The pressure at which the mean nearest-neighbour distance of Al4CuRh (P4/mmm) attains 2.50 Å, to within 0.01 Å, is to be determined. For this purpose, calculations are carried out with PBEsol using VASP. The settings open to calculation are restricted to 0, 3, 6, 9 and 12 GPa.

A value of 2.44 Å results from the first run, at 12 GPa.

The value obtained so far is too low. Since pressure usually brings the atoms closer together, the next run is made at 6 GPa, which gives 2.48 Å.

If the last two runs are joined by a straight line, the target is reached at about 3.0 GPa. The nearest setting that can be used is 3 GPa, where the value is 2.50 Å.

With this result the target of 2.50 Å is reached within the tolerance, and the search is ended.